The question was at which thickness of a film with (010) faces the minimum direct gap of AlInAsP (Pm) comes to 1.791 eV, within 0.040 eV. We answered it with PBE0@PBE calculations in GPAW 26.7.0. All structures were first relaxed with PBEsol, a method other than the one used here. Calculations are available only at 6.1, 10.2, 14.3 and 18.4 Å.

A first calculation at 18.4 Å yielded 2.610 eV.

Starting at the limit of the range, the first run gave too high a value. The remaining settings all lie on one side of it. Of these, 10.2 Å comes next. Its run gives 2.565 eV.

The direction was right, but the step too small. We therefore continued to 6.1 Å and obtained 1.791 eV.

This meets the tolerance. In total, the search required three runs.